# Screening crystals that contain manganese for a target density of states near the Fermi level

To find a crystal among 8 crystals that contain manganese whose density of states near the Fermi level equals 0.69 states/eV per atom within 0.01 states/eV per atom, we calculated the density of states near the Fermi level candidate by candidate using PBE in CP2K. The crystal structures used in these calculations had been relaxed beforehand with rev-vdW-DF2. The table below gives the known mean atomic mass for every candidate.

| candidate | structure | mean atomic mass (u) |
|---|---|---|
| NbMnSe4 | P-6m2 | 77.29 |
| Mn2P2Te3S3 | Cm | 65.08 |
| Mn3Te4 | R-3m | 96.46 |
| MnPTe3 | C2/m | 93.74 |
| MnWP2Br2 | P-6m2 | 76.76 |
| MnFeSe2 | P-4m2 | 67.18 |
| MnCrCl6 | R3 | 39.95 |
| Mn3GeO4 | Cm | 37.68 |

For crystals that contain manganese, a higher mean atomic mass has mostly been found alongside a higher density of states near the Fermi level in earlier results, which informed the order in which candidates were examined.

The search started with Mn2P2Te3S3, whose density of states near the Fermi level comes out as 0.30 states/eV per atom.

As the value lies below the target, the search continued with Mn3Te4, which has a higher mean atomic mass of 96.46 u and gives 0.69 states/eV per atom.

Its value matches the target of 0.69 states/eV per atom within the tolerance, so this is the crystal that was sought.